This search runs through 9 crystals of space group R3 that contain germanium, one PET-OMat-S calculation in UPET at a time, until a minimum optical phonon frequency of 140.1 cm⁻¹, within 2.0 cm⁻¹, turns up. From earlier calculations, the bulk modulus of each candidate is known. The values are as follows.

```
candidate   bulk modulus (GPa)
Ru4Ge3Sn                157.46
Co4SiGe3                163.06
Ge7C5                   121.55
MgCdWGeO6               103.20
Si6Ge7Sn                 67.30
Co3NiSi3Ge              190.45
Os4Si3Ge                199.47
Co3PtSi3Ge              192.02
Co3PdSi3Ge              181.37
```

Among crystals of space group R3 that contain germanium, a higher bulk modulus mostly goes with a higher minimum optical phonon frequency, according to earlier results. The search uses this to pick its next candidate.

1. The search starts with Co3NiSi3Ge. Its minimum optical phonon frequency is 156.5 cm⁻¹.
2. That is too high, so we pick a crystal with a lower bulk modulus: Co4SiGe3, with 163.06 GPa. It gives 140.8 cm⁻¹.

This is the crystal the search is after, found after two runs.